**Finding the strain along [100] under uniaxial stress that gives Mg3ZnO4 (Cmmm) a chosen minimum direct gap**

In this example we want to find the strain along [100] under uniaxial stress at which the minimum direct gap of Mg3ZnO4 (Cmmm) comes to 5.802 eV, within 0.006 eV. We answer this with calculations using GLLB-SC in GPAW. The structures used here were not relaxed with the same method but had been relaxed beforehand with PBE. Only 0, +0.5, +1 and +1.5 % are available as settings for the runs, and any answer must be chosen from among them.

The first run is made at +1 % and gives a value of 5.718 eV. That lies below the target, and one run alone cannot tell us the direction. A second run at +1.5 % gives 5.675 eV. Using a straight line through the last two points, we estimate that the target lies at about +0.02 %. The run at 0 %, the nearest available setting, yields 5.804 eV. That result is close enough to the target, 5.802 eV, and the search ends after three runs.